# Pressure as a means of setting the Debye temperature of ScS (rock salt)

Using VASP 6.6.1 with PBEsol, we determine the pressure at which the Debye temperature of ScS (rock salt) comes to 551 K, allowing a tolerance of 2 K. Runs are limited to 0, 2.5, 5 and 7.5 GPa, and no intermediate settings are available.

Starting at 0 GPa, we obtain 513 K. A value that is too low at the outermost setting leaves only one direction for the search. The next run therefore used 2.5 GPa, and the value obtained was 526 K. From the last two runs, a linear estimate puts the target at roughly 7.3 GPa. The run at 7.5 GPa, the nearest available setting, gives 550 K. This lies within the tolerance, and the search is complete after three runs in total.